Exercise: matching a volume per atom within a set of crystals that contain rhodium

Problem: which of 8 crystals that contain rhodium has a volume per atom of 13.6 Å³, within 0.2 Å³? The volume per atom is calculated for one candidate at a time with PBE in the unnamed plane-wave code.

The candidates, with their known mean atomic mass, are:

```
candidate	structure	mean atomic mass (u)
Rh2O3	R-3c	50.76
RhBiSO2	P4mm	75.19
CoNiCuRh	C2	71.02
CuRh2Mo2	I4mm	92.25
Co3Rh3WMo	P-4m2	95.66
Co5Rh	Pmm2	66.26
MnRh2Sn	Heusler	94.87
La7Rh3	P6_3mc	128.11
```

Earlier results for crystals that contain rhodium show that those with a higher mean atomic mass mostly have a larger volume per atom. This guides the choice of the next candidate.

We begin with RhBiSO2 and obtain 16.5 Å³.

Too high, then. Next is Co5Rh, whose mean atomic mass of 66.26 u is lower, and it yields 11.6 Å³.

By a straight line through the two latest results, the target lies near a mean atomic mass of 69.90 u. Trying CoNiCuRh (71.02 u) gives 12.2 Å³.

In this exercise the search finds no crystal. The results so far, read with the guiding rule, narrow the mean atomic mass of the wanted crystal to the range from 71.02 u to 75.19 u. No untried candidate has a value in that range. The best result, 12.2 Å³, belongs to CoNiCuRh.